## Share of Te replaced by Se as a control on the Debye temperature of K2Te (antifluorite)

This search looks for the share of Te replaced by Se that brings the Debye temperature of K2Te (antifluorite) to 188.10 K within 2.00 K. All runs use PBEsol in VASP 6.6.1. Runs are possible at 0, 25, 50, 75 and 100 % only, so the answer has to be one of these settings.

With the setting at 100 %, the first result is 192.27 K. A value above the target came from the very first run, which used an extreme setting. Only the settings on the opposite side are left, and 50 % is tried next, giving 170.28 K.

The target lies between the results at 50 % and 100 %, so the next run is at 75 %, between them. It gives 180.50 K. Since the target of 188.10 K falls between the results for 75 % and 100 %, and no setting lies between these two, no run can meet the tolerance. Setting 100 % gives the closest value, 192.27 K. Interpolating linearly, the target would be reached at about 91 %.